It is asked at which thickness of a film with (101) faces the mean nearest-neighbour distance of Cr3B2 (P4/mbm) reaches 1.955 Å, within 0.002 Å. The question is answered by calculations with SevenNet-l3i5 in SevenNet. The settings open to calculation are restricted to 5.1, 6.3, 7.6 and 8.9 Å.

At 8.9 Å, the first run yields 1.995 Å. A value that is too high was obtained in the first run, which used the end point of the range of settings. The remaining settings all lie on one side of it, and 6.3 Å is taken next. It gives 1.970 Å.

The target has been approached but not reached, and the next run is accordingly made further on, at 5.1 Å. The result is 1.956 Å. The deviation from the target of 1.955 Å is within the tolerance, so the search stops here, after three runs in all.